The aim was to find the strain along [110] under uniaxial stress at which the volume per atom of Li2MnFeO4 (I-4m2) came to 9.339 Å³, within 0.008 Å³. The runs used PET-OMat-S in UPET. Only a fixed set of settings was available for the simulations: -2, -1, 0, +1 and +2 %.

The initial run was made at 0 % and gave 9.253 Å³. The value so far was too low. Since stretching a crystal usually gives it more volume, the next run used +1 %, which gave 9.300 Å³. Fitting a straight line to the last two runs gave an estimate of about +1.8 %. The closest available setting was +2 %, and it yielded 9.343 Å³. This result fell within the tolerance, so no further runs were needed. In all, the search took three runs.

Each run mentioned above is listed here in the order in which it was done.

| strain (%) | volume per atom (Å³) |
|---|---|
| 0 | 9.253 |
| 1 | 9.300 |
| 2 | 9.343 |